Using EAM in LAMMPS, I look for the biaxial strain in the (0001) plane at which Co3Ni4Cu3 (P3m1) reaches an in-plane stress of 5.66 GPa, within 0.70 GPa. The settings I can compute are limited to -2, -1, +1 and +2 %.

I start at -2 % and obtain -7.96 GPa. So far the result is too low. Because more stretching needs more tensile stress, the next run used +1 %. It gives 3.19 GPa. From a straight line through the last two points, the target lies at roughly +1.7 %. I use +2 % and get 5.89 GPa. This result lies within the tolerance of the target, and I stop after three runs.